Finding the strain along [0001] under uniaxial stress at which NaAlPt3 (P6/mmm) reaches a set mean nearest-neighbour distance

This search looks for the strain along [0001] under uniaxial stress that gives NaAlPt3 (P6/mmm) a mean nearest-neighbour distance of 2.612 Å, within 0.001 Å. All runs use PBE in VASP. The choice is limited to -2, -1, 0, +1 and +2 %. Runs at other settings are not possible.

First setting 0 %. The value comes out as 2.626 Å.

The result is too high. From physics, stretching a crystal usually moves its atoms apart. That points to −2 % as the next setting. −2 % gives 2.612 Å. The value is within the tolerance. The target was 2.612 Å. Runs made: two runs.